This search concerns TiAl (P4/mmm). We want the strain along [001] under uniaxial stress at which its transverse strain is 0.253 %, within 0.040 %. All runs use LDA in CP2K. You can run the calculation at -1, -0.5, +0.5 and +1 %, but at no other setting.

Run 1 is at +0.5 %. We get -0.174 %. The value so far is too low. Since a crystal that is stretched in one direction usually shrinks across it, we move to -1 %. It gives 0.348 %. A linear estimate from the last two runs gives about -0.73 %. The nearest setting available is -0.5 %. There we get 0.171 %. Settings -1 % and -0.5 % sit next to each other. The target 0.253 % falls between their results. Neither is close enough. The nearer one is -0.5 %, with 0.171 %. Drawing a line between them, we reach the target at about -0.73 %.